For LaAlCu2O4 (C2/m), which pressure gives a volume per atom of 13.654 Å³ within 0.050 Å³? Calculations with PBEsol in VASP 6.6.1 decide. Runs can be made only at 0, 2.5, 5 and 10 GPa.

Starting at 5 GPa: 13.123 Å³. Result so far: too low. Known relation: pressure lowers the volume per atom. Next setting accordingly: 0 GPa. Value: 13.665 Å³. The result lies within the tolerance around the target 13.654 Å³. The search stops after two runs.